**Finding the pressure at which BiSbSe3 (R3m) reaches a target lattice parameter a**

We determine at what pressure the lattice parameter a of BiSbSe3 (R3m) comes to 3.9625 Å within a tolerance of 0.0070 Å. The calculations are carried out with r2SCAN in VASP 6.6.1. Runs are available at 0, 2, 4 and 8 GPa and at no other setting.

The first run, at 0 GPa, gives 4.0948 Å. As the current result is too high and pressure usually shortens the lattice parameters, the search continues on the side this indicates, with 4 GPa. That run gives 4.0239 Å. Fitting a straight line to the last two results suggests a setting of about 7.5 GPa. The run at 8 GPa, which is closest to this estimate, gives 3.9580 Å. This lies within the tolerance around the target of 3.9625 Å, so the search ends here after three runs.